## Screening crystals of three elements for a wanted volume per atom

Goal: among 14 crystals of three elements, find one whose volume per atom is 28.60 Å³, allowing 0.70 Å³ either way. We run PBE in VASP 6.6.1 for one candidate at a time. For each candidate the mean atomic mass is already available:

| candidate | mean atomic mass (u) |
|---|---|
| In2CuO4 (I4/mmm) | 51 |
| K2FeO3 (P6/mmm) | 30 |
| SbTe2O (P-6m2) | 98 |
| CaLi3P (P6_3/mmc) | 18 |
| Y3NbN4 (P6mm) | 52 |
| Zr2Br3Cl (Cmmm) | 76 |
| Ga2InN3 (R-3m) | 49 |
| TiSiTe4 (Cmmm) | 98 |
| Bi2Te2O3 (Cmm2) | 103 |
| Li2MoN2 (I4/mmm) | 28 |
| Cd3TeO2 (P6/mmm) | 83 |
| Y2ScAu (P-3m1) | 105 |
| Al6SiSe3 (Pm-3m) | 43 |
| Al4FeCo3 (Im-3m) | 43 |

For crystals of three elements, earlier results suggest that the mean atomic mass and the volume per atom tend to rise together: a higher mean atomic mass mostly means a larger volume per atom. That guides which candidate to try. First up is Zr2Br3Cl, with a volume per atom of 25.66 Å³. That is too low. The next candidate, Cd3TeO2, has a higher mean atomic mass (83 u) and gives 18.44 Å³. The result for Cd3TeO2 moved away from the target, against the rule of thumb, so the mean atomic mass is not all that counts here. We carry on with the search. Since that falls short, we go for a higher mean atomic mass. Bi2Te2O3, with a mean atomic mass of 103 u, gives 23.78 Å³. Too low, so the next candidate should have a higher mean atomic mass. We take Y2ScAu (105 u) and get 28.19 Å³. This is close enough to the target of 28.60 Å³, so the search ends with this crystal after four runs.